**Finding the thickness of a film with (110) faces that gives K2PtCl6 (Fm-3m) a target band gap**

I look for the thickness of a film with (110) faces that gives K2PtCl6 (Fm-3m) a band gap of 1.730 eV, within 0.010 eV. Method: PBEsol, run in VASP 6.6.1. The available settings are 3.4, 6.9, 10.3 and 13.7 Å, and nothing in between.

Starting point 10.3 Å. Result: 1.772 eV. Too high. One run does not show which way to go, so I try 6.9 Å. It gives 2.068 eV. The step went the wrong way. At 13.7 Å, on the other side, I get 1.736 eV. This result is within the tolerance, so no further runs are needed.